Finding the biaxial strain in the (010) plane that sets the minimum direct gap of BN (Fmm2)

Worked exercise: using LDA in ABINIT 10.8.3, determine the biaxial strain in the (010) plane for which the minimum direct gap of BN (Fmm2) equals 4.383 eV to within 0.007 eV. The settings at which a run can be made are -1, -0.5, 0, +0.5 and +1 %, and none besides.

We begin at 0 % and obtain 4.452 eV. Since the result is too high and its trend is not yet known, a second calculation is carried out at -1 %, giving 4.526 eV. From a linear estimate, about +0.93 % should hit the target. The closest available setting is +1 %, and its result is 4.380 eV. This meets the target of 4.383 eV within the tolerance, and the search ends after three runs.